It is to be determined which of 8 crystals that contain titanium reaches an elastic constant C11 of 314 GPa, with a tolerance of 10 GPa. The calculations are run one candidate at a time in the unnamed code, with r2SCAN.

From earlier calculations, the following values of formation energy are available for the candidates:

| candidate | structure | formation energy (eV/atom) |
|---|---|---|
| Zr2HfTiN4 | I-4m2 | -1.894 |
| Li2TiAl | Heusler | 0.086 |
| TiNb3C2N2 | P-6m2 | -1.078 |
| Ti2GaNi2P | R3m | -0.791 |
| TiWGe | I4mm | -0.214 |
| TiAlCuW | F-43m | 0.084 |
| Ti3InN4 | Pm-3m | -1.198 |
| HfTi2C2N | I4mm | -1.337 |

Earlier results for crystals that contain titanium show that those with a higher formation energy mostly have a lower elastic constant C11. This was used to guide the choice of candidates.

TiAlCuW is calculated first, and its elastic constant C11 comes out as 206 GPa. The value lies below the target, and a candidate with a lower formation energy is taken: TiWGe (-0.214 eV/atom), which gives 310 GPa. This crystal matches the target of 314 GPa within the tolerance and is taken as the result of the search.